## The maximum zone-centre phonon frequency without LO shift of crystals of two elements: locating a crystal with a wanted value

Here it is shown how one of 11 crystals of two elements can be found with a maximum zone-centre phonon frequency without LO shift within 20.0 cm⁻¹ of 873.8 cm⁻¹. Each calculation is made with PBE in VASP and covers a single candidate. The table below gives the known mean atomic mass of all candidates.

<table>
<tr><th>candidate</th><th>structure</th><th>mean atomic mass (u)</th></tr>
<tr><td>Al3Ag2</td><td>P-3m1</td><td>59</td></tr>
<tr><td>AgW</td><td>CsCl type</td><td>146</td></tr>
<tr><td>Li3Au</td><td>Fm-3m</td><td>54</td></tr>
<tr><td>Be12Ni</td><td>I4/mmm</td><td>13</td></tr>
<tr><td>Si3Ge5</td><td>P3m1</td><td>56</td></tr>
<tr><td>CoSi2</td><td>fluorite</td><td>38</td></tr>
<tr><td>WC2</td><td>P6_222</td><td>69</td></tr>
<tr><td>Cu2Pt</td><td>CdI2 type</td><td>107</td></tr>
<tr><td>La3Ga</td><td>Cu3Au type</td><td>122</td></tr>
<tr><td>PrHg2</td><td>P6/mmm</td><td>181</td></tr>
<tr><td>VZn3</td><td>Cu3Au type</td><td>62</td></tr>
</table>

Earlier results for crystals of two elements show that those with a higher mean atomic mass mostly have a lower maximum zone-centre phonon frequency without LO shift. This is used to guide the choice of the next candidate.

The calculation is first made for PrHg2, giving 114.1 cm⁻¹.

The value is too low. The next candidate is therefore Be12Ni, whose mean atomic mass of 13 u is lower, and 873.7 cm⁻¹ is found for it.

The target, 873.8 cm⁻¹, is met within the tolerance, so the search ends with this crystal after two runs.